This section traces a search for the pressure at which the mean nearest-neighbour distance of ZrPt3Se8 (P2/m) equals 2.551 Å, within 0.001 Å, based on PBE+D3(BJ) calculations performed in VASP. It should be kept in mind that the calculations were restricted to 0, 2, 4 and 6 GPa.

A first calculation at 6 GPa gives a value of 2.530 Å. The current value is too low, and the physics offers a clear guide here: pressure usually brings the atoms closer together. Following this, the search turns to 2 GPa, where the value is 2.544 Å. A linear estimate from the last two results places the target near 0.0 GPa. We therefore run at 0 GPa, the closest available setting, and obtain 2.551 Å. That result is close enough to the target, so no further runs are needed. In total the search took three runs.